The question here concerns CdS (zinc blende): what pressure brings its volume per atom to 23.256 Å³, give or take 0.100 Å³? Calculations with PBEsol, carried out in SIESTA, provide the answer. The calculations, however, can only be carried out at 0, 2, 4 and 8 GPa, and at no other settings.

The search opens with a run at 0 GPa, and the result is 24.438 Å³. The result up to this point is too high. It is known that pressure lowers the volume per atom, so the setting has to be shifted accordingly, and with 2 GPa the calculation gives 23.778 Å³. The linear estimate based on the two most recent runs is about 3.6 GPa. Since 4 GPa is the nearest setting available, we calculate there and find 23.210 Å³. This meets the target of 23.256 Å³ within the tolerance, and so the search is finished.